Among 10 crystals of space group I-4, the aim is to find a crystal with a band gap of 1.0 eV, within 0.2 eV. The calculations use MS2 in VASP 6.6.1 and treat one candidate at a time. All structures used here had first been relaxed with r2SCAN. For every candidate, the mean atomic mass is known in advance. The values are as follows.

| candidate | mean atomic mass (u) |
|---|---|
| AlAgSnTe4 | 109.1 |
| Hf2SiGeO8 | 48.8 |
| Ni3P | 51.8 |
| AlGaIn2N4 | 47.8 |
| ZnAg2GeTe4 | 108.0 |
| Zr2SiGeO8 | 34.3 |
| MgHgGe2As4 | 83.7 |
| ZnAgAuGeTe4 | 119.2 |
| MgHgPb2As4 | 117.4 |
| Ti2SiGeO8 | 27.0 |

Since earlier results for crystals of space group I-4 show that those with a higher mean atomic mass mostly have a smaller band gap, the mean atomic mass of each candidate offered a guide to where its band gap would lie. Starting with Ni3P, the calculation gives 0.0 eV. The result is too low. Turning to a lower mean atomic mass, the next candidate is Zr2SiGeO8 (34.3 u), which gives 4.5 eV. A straight line through the last two results puts the target at a mean atomic mass of about 47.9 u. Of the candidates left, AlGaIn2N4 comes nearest (47.8 u), and it gives 1.0 eV. AlGaIn2N4 meets the target with 1.0 eV, after three runs.